Which share of W replaced by Nb gives W3MoSe2S6 (single layer) a formation energy of -0.8940 eV/atom, within 0.0080 eV/atom? We answer this with PBEsol calculations in GPAW 26.7.0. We treat the settings as a discrete list: 0, 33.3, 66.7 and 100 %. A run at any value outside this list is not possible.

We start with 0 % and obtain -0.8534 eV/atom.

Our first choice is the setting at one end of the range, and the result is too high. Only one side is left to search. We continue with 66.7 %, which gives -0.9497 eV/atom.

A straight line through the last two runs reaches the target at about 28 %. The nearest available setting is 33.3 %, which gives -0.8964 eV/atom.

The result matches -0.8940 eV/atom within the tolerance, which ends the search.

We now collect the runs above in one table, keeping the order in which they ran.

| share replaced (%) | formation energy (eV/atom) |
|---|---|
| 0 | -0.8534 |
| 66.7 | -0.9497 |
| 33.3 | -0.8964 |